I looked for a crystal among 8 crystals of space group P3m1 that contain phosphorus whose minimum direct gap is 1.13 eV, allowing 0.06 eV either way, using WC in FLEUR on one candidate at a time. I used structures relaxed with PBEsol as input for these calculations.

The mean atomic mass is already known for every candidate and is listed below.

| candidate | mean atomic mass (u) |
|---|---|
| Ga2BP3 | 40.5 |
| Ga2InP3 | 57.9 |
| Al2InP3 | 43.6 |
| AlGa2AsP2 | 50.5 |
| Ga3InAsP3 | 61.5 |
| Al3AsP2 | 36.3 |
| GaInAsP | 72.6 |
| Ca2PCl | 36.6 |

For crystals of space group P3m1 that contain phosphorus, earlier results suggest that the minimum direct gap is mostly smaller when the mean atomic mass is higher. I pick the next candidate with this in mind.

My first calculation is for Ga3InAsP3. The result is 0.62 eV. That is too low, so I take a crystal with a lower mean atomic mass: AlGa2AsP2, with 50.5 u. It gives 1.40 eV. The last two results define a straight line that reaches the target at a mean atomic mass of about 54.3 u. Of the candidates not yet calculated, Ga2InP3 (57.9 u) is closest, and its result is 0.90 eV. The search did not reach 1.13 eV. Based on what I have computed and on the rule behind the search, the mean atomic mass should be somewhere between 50.5 u and 57.9 u. None of the untested candidates lies in that range. My closest result is 0.90 eV, which I obtained for Ga2InP3.